The strain along [001] under uniaxial stress required for the density of W5Mo3N8 (C2/m) to reach 13.953 g/cm³, within a tolerance of 0.020 g/cm³, is located by a series of MACE-MPA-0 runs in MACE 0.3.16. Only the settings -2.4, -1.2, 0, +1.2 and +2.4 % were accessible to the calculations.

The first run, at 0 %, gives 13.785 g/cm³. The current value was too low. Given that stretching a crystal usually lowers its density, a run at -1.2 % was carried out, and 13.870 g/cm³ was found.

A straight line through the last two runs reaches the target at about -2.4 %. The nearest available setting, -2.4 %, gives 13.947 g/cm³. The tolerance is therefore satisfied, and the search was completed after three runs.